We look for the biaxial strain in the (0001) plane that brings the minimum direct gap of K6ZnTe4 (P6_3mc) to 1.68 eV within 0.01 eV, calculating with PBE in GPAW. We can perform runs at -2, -1, 0, +1 and +2 %, but at no other settings.

At 0 %, the starting point, the calculation gives 1.62 eV. The value is too low so far. To learn how it responds, the next run is at +2 %, giving 1.51 eV. A linear estimate from the last two points puts the target near -1.1 %, so the run is made at -1 %, the closest setting available, and gives 1.69 eV. With this the target of 1.68 eV is met within the tolerance, and the search is complete.